Maximum atomic spin moment of MnCuAs (P4/nmm) tuned by biaxial strain in the (001) plane

The question was at which biaxial strain in the (001) plane the maximum atomic spin moment of MnCuAs (P4/nmm) came to 3.67 μB, within 0.02 μB. This was answered by PBE calculations in CP2K. Only the settings -3, -1.5, 0, +1.5 and +3 % were available for runs.

A first calculation at 0 % gave 3.88 μB.

Too high. With only one point the direction was not known, so a second run followed at +3 %, giving 4.07 μB.

From a straight line through the last two points, the target lay at about -3.3 %. At -3 %, the nearest available setting, the result was 3.66 μB.

That met the target within the tolerance. The search was closed after three runs.